# Setting the volume per atom of NbP (WC type): a search over biaxial strain in the (10-10) plane

Target: a volume per atom of 15.940 Å³ for NbP (WC type), within 0.020 Å³. Variable: biaxial strain in the (10-10) plane. Method: optB88-vdW in SIESTA 5.4.2. Runs are available only at -2.25, -1.5, -0.75 and 0 %.

Starting at 0 %, the calculation gives 16.298 Å³. The result so far is too high, and stretching a crystal usually gives it more volume. This points to -1.5 %, which gives 16.055 Å³. From a straight line through the two latest results, the target is expected near -2.21 %. At -2.25 %, the nearest setting available, the result is 15.931 Å³. This meets the target of 15.940 Å³ within tolerance, so no further runs are needed.